## Setting the mean nearest-neighbour distance of SiC (zinc blende) through the choice of biaxial strain in the (111) plane

We seek the biaxial strain in the (111) plane at which the mean nearest-neighbour distance of SiC (zinc blende) reaches 1.873 Å within 0.001 Å, using calculations with PET-OMat-S in UPET. Runs exist for -1.5, -1, -0.5 and 0 % and for no other setting.

The first run, at -1 %, gives 1.881 Å. -1.5 % is chosen next because the value is too high and stretching a crystal usually moves its atoms apart. It gives 1.874 Å. The target is met at -1.5 %, with 1.874 Å, after two runs.